There are 11 crystals of space group P-3m1. We need one with a volume per atom of 12.4 Å³ within 0.4 Å³. Each candidate is run separately with rVV10 in the unnamed plane-wave code. Known mean atomic mass for all candidates:

```
candidate  mean atomic mass (u)
ZnCdC2N4                     32
V2Sn2Te5                    109
ZrNb3S8                      52
Hf3MoS8                      74
NbPt3S8                      78
ZrTeSe                       99
MoTeSe                      101
PtSn3Se8                     99
ZrPt3S8                      78
WSnSe2S2                     87
Sc2Ge2Te5                    97
```

In earlier results for crystals of space group P-3m1, mean atomic mass and volume per atom mostly rise together. A higher mean atomic mass points to a larger volume per atom. The next candidate is picked on that basis. We start with V2Sn2Te5. Result: 29.5 Å³. Above target. Next candidate: ZnCdC2N4, whose mean atomic mass is lower at 32 u. Result: 12.3 Å³. The target was 12.4 Å³. This crystal meets it, so the search stops.